The question is which share of Ta replaced by V brings the Debye temperature of TaN (WC type) to 1060.3 K, within 20.0 K. It is answered with PBEsol in the unnamed plane-wave code. The data set covers 0, 33.3, 66.7 and 100 % and no other settings.

First run: at 0 %, 615.4 K. The first result, from an end setting, was too low. Settings on one side are all that is left. We try 66.7 % next. The result is 800.5 K. This is closer, but not close enough. We go further, to 100 %. The result is 1068.2 K. That is within the tolerance. In total the search took three runs. For exactly 1060.3 K, interpolation between the runs gives about 99.0 %.